**Search among films with (001) faces for a given ionisation energy**

Among 11 films with (001) faces, the search looks for an ionisation energy of 5.34 eV, within 0.10 eV. Each candidate is calculated in turn with HSE06@PBE in GPAW 26.7.0. The geometries come from an earlier relaxation with PBE.

Earlier calculations give the following band gap for the candidates.

| candidate | crystal structure | film | band gap (eV) |
|---|---|---|---|
| PtSiS(001) | P2_13 | 11.7 Å | 1.15 |
| SiGe(001) | Pmma | 5.6 Å, H-capped | 2.58 |
| ZnAs(001) | Pbca | 3.8 Å | 1.60 |
| SrMoO4(001) | I4_1/a | 6.1 Å | 5.66 |
| NaBr(001) | rock salt | 12.1 Å | 5.28 |
| KNa2AuO2(001) | Pnnm | 4.0 Å | 2.64 |
| Mg2ZnO3(001) | Immm | 4.5 Å | 2.01 |
| Ga2O3(001) | C2/m | 11.4 Å | 2.62 |
| LiAlO2(001) | P4_12_12 | 7.9 Å | 5.40 |
| SnSiO4(001) | P2_1 | 9.4 Å | 4.28 |
| LuTaO4(001) | P2/c | 7.9 Å | 4.96 |

Earlier results for films with (001) faces show that those with a larger band gap mostly have a higher ionisation energy. This guides the choice here. SiGe(001) is run first and yields 5.65 eV. That is too high, so a crystal with a smaller band gap is next: Mg2ZnO3(001), at 2.01 eV. It gives 5.29 eV. That matches the target of 5.34 eV, so this is the crystal sought. The search ends after two runs.